Setting the minimum optical phonon frequency of MgZnO2 (R-3m) by strain along [0001] under uniaxial stress

The minimum optical phonon frequency of MgZnO2 (R-3m) depends on the strain along [0001] under uniaxial stress. Target: 106.9 cm⁻¹, tolerance 0.6 cm⁻¹. Each run is a PBEsol calculation in the unnamed code. The run grid is fixed at -2, -1, 0, +1 and +2 %. Points between these settings cannot be run.

First run, at 0 %: 109.3 cm⁻¹. That is too high. One run does not show which way to go, so a second run is made at +2 %. It gives 103.6 cm⁻¹.

A straight line through the last two runs reaches the target at about +0.8 %. The nearest available setting is +1 %. It gives 106.5 cm⁻¹. Result accepted: +1 %, with 106.5 cm⁻¹. Total: three runs.